**Searching crystals of space group Cm for a set band gap**

The task was to find, among 15 crystals of space group Cm, one whose band gap was 0.41 eV within 0.08 eV. Candidates were calculated one at a time with HSE06 in VASP. All structures had first been relaxed with rev-vdW-DF2.

The table gives the mean atomic mass of each candidate, known in advance.

| candidate | mean atomic mass (u) |
|---|---|
| Ge8TeSe3S4 | 67 |
| Sn8Se5S3 | 90 |
| GeBiSbTe4 | 131 |
| Mn2As3P2BrCl2 | 55 |
| Ge2Bi3SbTe8 | 137 |
| GeSn7O8 | 64 |
| Ti2Tl2AsPSe10 | 88 |
| Mg2CdGeO4 | 37 |
| Sn4SbAs3Te8S2 | 106 |
| Sn8Se7S | 96 |
| BaMnAsCl | 76 |
| GeSnO2 | 56 |
| Pt2Se3S | 110 |
| PbTe3S | 124 |
| GaInTeSe | 98 |

For crystals of space group Cm, a higher mean atomic mass had mostly come with a smaller band gap in earlier results, so the search followed that trend.

We started with GaInTeSe, which gave 0.75 eV. The result was above the target, so Pt2Se3S came next, at a higher mean atomic mass of 110 u. It gave 0.00 eV. Following a straight line through the last two points to a mean atomic mass of about 103 u, we chose Sn4SbAs3Te8S2 (106 u). The result was 0.36 eV. It met the target of 0.41 eV, so no further crystals were examined.